**Dependence of the density of Li2CdSnS4 (Pmn2_1) on biaxial strain in the (001) plane**

To locate the biaxial strain in the (001) plane that brings the density of Li2CdSnS4 (Pmn2_1) to 3.439 g/cm³ (tolerance 0.010 g/cm³), we carried out a series of PBEsol calculations with VASP 6.6.1. Calculations are available only at the following settings: 0, +1.2, +2.4 and +3.6 %.

The first setting, 0 %, gives a value of 3.464 g/cm³. Because stretching a crystal usually lowers its density, a value that is too high indicates on which side the target lies. The next run was therefore made at +2.4 % and yielded 3.363 g/cm³. Since the target falls between the values obtained at 0 % and +2.4 %, we chose +1.2 %, which lies between them. This yields 3.412 g/cm³. The search ends without a setting that meets the tolerance. The target of 3.439 g/cm³ falls between the results obtained at 0 % and +1.2 %, which are adjacent among the available settings. The nearest value, 3.464 g/cm³, belongs to 0 %. A straight line between the two results would reach the target at about +0.6 %.